Among 8 films with (11-20) faces, we seek one with an ionisation energy of 4.715 eV ± 0.050 eV, computing candidates in turn with PBE+D3(BJ) using CP2K 2026.2. Geometries come from an earlier relaxation with PBE. The band gap of each candidate is known from earlier calculations, as listed below.

```
candidate        crystal structure    film  band gap (eV)
Si3C(11-20)                   P3m1   6.8 Å          0.201
AlInO3(11-20)                  R3c  10.4 Å          1.701
GaInSbAs(11-20)                R3m   6.6 Å          0.228
Al2Ga2C3(11-20)               R-3m   5.0 Å          0.290
ZnCdSe2(11-20)                P3m1   6.3 Å          1.909
MgZn2O3(11-20)                P3m1   8.2 Å          1.615
Ga2SbAs(11-20)                 R3m   6.4 Å          0.170
AlInSbN(11-20)                 R3m   3.9 Å          1.471
```

Earlier results show that films with (11-20) faces with a larger band gap mostly have a higher ionisation energy. The selection follows this trend. The calculation begins with MgZn2O3(11-20) and yields 5.678 eV. Since the value lies above the target, we turn to Al2Ga2C3(11-20), whose band gap is smaller at 0.290 eV. It gives 4.719 eV. This crystal meets the target of 4.715 eV, ending the search after two runs.